### Searching crystals of space group P6_3mc for a wanted minimum direct gap

Among 10 crystals of space group P6_3mc, the task is to find one with a minimum direct gap of 3.880 eV, within 0.200 eV. Candidates were run with PBE0@PBE in GPAW, one by one. Be aware that the structures were not relaxed with the same method. The relaxation was done earlier with PBE.

We already know the mean atomic mass for all candidates, as shown below.

```
candidate	mean atomic mass (u)
MgO	20
MgS	28
Ba3GaPO7	52
MgTe	76
SrIn2SbP	94
SiGe	50
MgZnSe2	62
Cd3Te2Se	112
MgSe	52
ZnS	49
```

For crystals of space group P6_3mc, previous calculations suggest a simple rule: where the mean atomic mass is higher, the minimum direct gap is mostly smaller. The next candidate is picked accordingly.

Starting with MgO, the calculated minimum direct gap is 5.782 eV.

Too high, so we looked for a higher mean atomic mass. The choice is SiGe, whose mean atomic mass is 50 u, and the result is 1.531 eV.

A straight-line estimate through the last two results lands at a mean atomic mass of about 33 u. Since MgS, at 28 u, is closest among the rest, it was run next and gave 5.090 eV.

Since the value is too high, the next candidate should have a higher mean atomic mass. That is ZnS, at 49 u, and it yields 3.909 eV.

That matches the target of 3.880 eV, and the search ends with this crystal.